The lattice parameter c of LuTaO4 (P-4m2) should come to 5.39 Å, within 0.01 Å. Calculations in CP2K 2026.2 with PBE show at which pressure this happens. Runs are possible only at 0, 3, 6 and 12 GPa.

We start at 3 GPa and get 5.34 Å.

The value so far is too low. Since pressure usually shortens the lattice parameters, the next run uses 0 GPa. It gives 5.39 Å. The result is close enough to the target of 5.39 Å. The search stops here.